## Candidate selection for a required bulk modulus among crystals that contain lithium

Which of 14 crystals that contain lithium has a bulk modulus of 93 GPa, within 3 GPa? Candidates are calculated one by one, using rev-vdW-DF2 in CP2K 2026.2. Earlier calculations give the following values of volume per atom for the candidates.

\begin{tabular}{lr}
\hline
candidate & volume per atom (Å³) \\
\hline
LiCSN (R3m) & 20.09 \\
LiIn2Ir (Heusler) & 17.42 \\
LiCdAs (half-Heusler) & 21.33 \\
Li2NiO2 (Immm) & 9.45 \\
Li2PtO2 (Immm) & 10.76 \\
LiGaS2 (I-42d) & 20.24 \\
LiIn2Rh (Heusler) & 17.35 \\
LiIn2CuF8 (C2/m) & 13.43 \\
LiPd2Sn (Heusler) & 16.26 \\
BaLiBi (P-6m2) & 34.06 \\
LiPd2Ge (Heusler) & 14.12 \\
Li2InAg (F-43m) & 17.85 \\
LiPd2Sb (Heusler) & 16.47 \\
BaLiSb (P-6m2) & 32.04 \\
\hline
\end{tabular}

The selection draws on earlier results for crystals that contain lithium, in which a larger volume per atom has mostly been accompanied by a lower bulk modulus.

We began with Li2InAg, which gives 45 GPa. The value falls short of the target. We therefore moved to Li2NiO2, whose volume per atom is smaller at 9.45 Å³, and obtained 99 GPa. The last two results, joined by a straight line, point to a volume per atom of about 10.38 Å³. Li2PtO2, with 10.76 Å³, is the closest remaining candidate and gives 92 GPa. That matches the target of 93 GPa, so this is the crystal being looked for.